At which strain along [110] under uniaxial stress does the uniaxial stress of Nb2MnO6 (P4_2/mnm) come to -2.5 GPa, within 0.5 GPa? This is answered with calculations in Quantum ESPRESSO, using PBEsol. We can run calculations at the following settings only: -1.6, -0.8, +0.8 and +1.6 %.

We begin with a run at -1.6 %. This gives -4.9 GPa. At this point the value is too low. The relevant fact is that more stretching needs more tensile stress. This points to -0.8 % as the next setting. The run gives -2.4 GPa. The result lies within the tolerance. The search took two runs in total. Between the runs, the value would be exactly -2.5 GPa at about -0.832 %, by interpolation.